Search over biaxial strain in the (0001) plane for CuSbPCl (P3m1), target mean nearest-neighbour distance 2.506 Å within 0.001 Å, using PET-MAD-S 1.6+D3(BJ) in UPET 0.3.1. Choice of setting is restricted to -2.25, -1.5, -0.75 and 0 %.

Beginning at -0.75 %: 2.518 Å.

The value is too high. Since stretching a crystal usually moves its atoms apart, the next setting is -1.5 %, which gives 2.512 Å.

A straight line through the last two runs reaches the target near -2.25 %. The nearest available setting is -2.25 %, which gives 2.506 Å.

The target of 2.506 Å is met within tolerance, so the search stops here.